Screening crystals of space group Pmm2 for a target formation energy

This entry records a search among 10 crystals of space group Pmm2 for one with a formation energy of 0.518 eV/atom, within 0.100 eV/atom. Candidates are calculated one after another with vdW-DF-cx, using SIESTA 5.4.2.

The candidates are listed below with their mean atomic mass, which is already known.

```
candidate	mean atomic mass (u)
La2ScTa	125.9
NbPtIrMo5	120.0
ZrHfTiSiO8	39.5
CuAg2Sn	99.5
TaPb2BiO6	90.0
Nb3Zn	86.0
V3Zn	54.6
AlCu6Ge	60.1
HfTi2MoSi4	60.3
CaTiCl2O2	31.8
```

In earlier results for crystals of space group Pmm2, those with a higher mean atomic mass have mostly had a higher formation energy. This trend, which holds for crystals of space group Pmm2, is used to guide the choice. Starting with TaPb2BiO6, the result is -1.826 eV/atom. The value is below the target. The next candidate has a higher mean atomic mass: NbPtIrMo5, at 120.0 u, which gives -0.151 eV/atom. This is too low, so a crystal with a higher mean atomic mass is tried next: La2ScTa, whose mean atomic mass is 125.9 u. It gives 0.450 eV/atom. The search is complete after three runs, as this is the crystal sought.